# Which of the crystals of space group Pm-3m has the desired elastic constant C44?

Which of the 10 crystals of space group Pm-3m has an elastic constant C44 within 4.00 GPa of 198.00 GPa? I calculated the candidates in turn with r2SCAN, using VASP. Earlier calculations provide the mean nearest-neighbour distance for every candidate, as shown in the following table.

| candidate | mean nearest-neighbour distance (Å) |
|---|---|
| Ti4CN3 | 2.130 |
| K3TeF | 2.846 |
| Sc3AlO | 2.372 |
| Sc3GaO | 2.354 |
| Na3AgO | 2.481 |
| YIn3N4 | 2.366 |
| Mg3CdO4 | 2.196 |
| Y3ScP4 | 2.801 |
| Sc3InO | 2.406 |
| CdSn3S4 | 2.856 |

Among crystals of space group Pm-3m, a larger mean nearest-neighbour distance has generally gone together with a lower elastic constant C44 in earlier results. The selection here is guided accordingly.

Starting with Sc3GaO, the result is 68.85 GPa. That is too low, so the next candidate should have a smaller mean nearest-neighbour distance: Ti4CN3, at 2.130 Å. It gave 197.26 GPa. With this result, the crystal sought has been found, after two runs.